# What strain along [001] under uniaxial stress gives MnCoNi2 (Pmmm) the wanted volume per atom

Target for MnCoNi2 (Pmmm): a volume per atom of 11.173 Å³, within 0.010 Å³. I vary the strain along [001] under uniaxial stress and calculate each setting with MEAM in LAMMPS. My calculations are restricted to -4.5, -3, -1.5 and 0 %, so the answer has to come from those runs.

Starting point: 0 %, giving 11.318 Å³.

The value so far is too high. Since stretching a crystal usually gives it more volume, I moved to -3 %, which gives 11.176 Å³. That is inside the tolerance, and I need no further runs.